The task: find the biaxial strain in the (100) plane at which B3As2P (Imm2) has a band gap of 0.96 eV, within 0.01 eV. We use PBEsol in FLEUR for each run. The crystal structures were relaxed beforehand with a different method, r2SCAN. Only a fixed set of settings can be run: 0, +0.8, +1.6 and +2.4 %.

The first run, at +2.4 %, gives 0.85 eV.
Since the first setting was at the end of the list and gave a value that is too low, the remaining settings all lie on one side. We take +1.6 %. The result is 0.90 eV.
The linear estimate from the last two runs is about +0.64 %. The nearest setting is +0.8 %. There we get 0.96 eV.
The search ends here, after three runs, since this result meets the target within the tolerance.